Here is the search for a mean nearest-neighbour distance of 2.642 Å, within 0.040 Å, among 12 crystals of three elements. Each candidate was calculated in turn with SCAN in VASP 6.6.1.

Below is the mean atomic mass of each candidate, which was known beforehand.

```
candidate,structure,mean atomic mass (u)
ZrAlNi2,Heusler,58.9
Ni2SiGe,Heusler,54.5
KNa3Te2,P-4m2,60.5
Pb4Te3Se,P3m1,161.3
Ru2WMo,P4/mmm,120.5
TaSiC2,P6_3mc,58.3
Hf3Nb2S10,I4/mmm,69.5
ScZn3B,Pm-3m,50.4
Ge2SeS,Pmm2,64.1
Si5Ge2C3,P3m1,32.2
TiNiGe,half-Heusler,59.7
Sc3InC,Pm-3m,52.3
```

For crystals of three elements, previous results suggest that the mean atomic mass and the mean nearest-neighbour distance mostly rise together. Candidates with a higher mean atomic mass should therefore have a larger mean nearest-neighbour distance, and I chose on that basis.

Starting with Sc3InC, I got a mean nearest-neighbour distance of 2.455 Å. To bring the value up, I chose Hf3Nb2S10, with a higher mean atomic mass of 69.5 u, and it gave 2.646 Å. Since this is within the tolerance, this crystal is the answer, found after two runs.